Which of 11 crystals of space group R3m that contain tellurium has an elastic constant C11 of 32 GPa, within 2 GPa? The elastic constant C11 is calculated for one candidate at a time, with PET-OMat-S in UPET 0.3.1. Earlier calculations give the mean nearest-neighbour distance of each candidate. The table lists these values.

| candidate | mean nearest-neighbour distance (Å) |
|---|---|
| Zn2TeS | 2.4431 |
| LiInTe2 | 2.7620 |
| MgTe | 2.8191 |
| Pb4TeSe2S | 3.0957 |
| LiYTe2 | 2.8688 |
| Cd7Te5Se2 | 2.7881 |
| MgZnTeSe | 2.5651 |
| LiSbTe2 | 2.8309 |
| CoCuTeSe | 2.5214 |
| CrCdTe2 | 2.7451 |
| Mg4Zn3CdTe8 | 2.7339 |

For crystals of space group R3m that contain tellurium, earlier results link the mean nearest-neighbour distance and the elastic constant C11. A larger mean nearest-neighbour distance mostly means a lower elastic constant C11. The choice of candidates follows this rule.

First, MgZnTeSe is calculated. The result is 75 GPa. Since the value is too high, we move to a larger mean nearest-neighbour distance. The candidate is LiYTe2 (2.8688 Å), which gives 32 GPa. This matches the target of 32 GPa. The search stops with this crystal.